The question here is which strain along [001] under uniaxial stress brings the transverse strain of Si3Sn3N8 (Pm) to 0.51 %, with a tolerance of 0.05 %. The runs were done with r2SCAN in VASP. Only the settings -1.6, -0.8, +0.8 and +1.6 % are available for runs.

At +1.6 %, the first result is −0.51 %. The current result is too low. We know that a crystal that is stretched in one direction usually shrinks across it, so we move to +0.8 %, and the value there is −0.26 %. A linear estimate from the last two runs puts the target near −1.66 %. We run at −1.6 %, the closest setting available, and get 0.52 %. That is within the tolerance, which ends the search after three runs.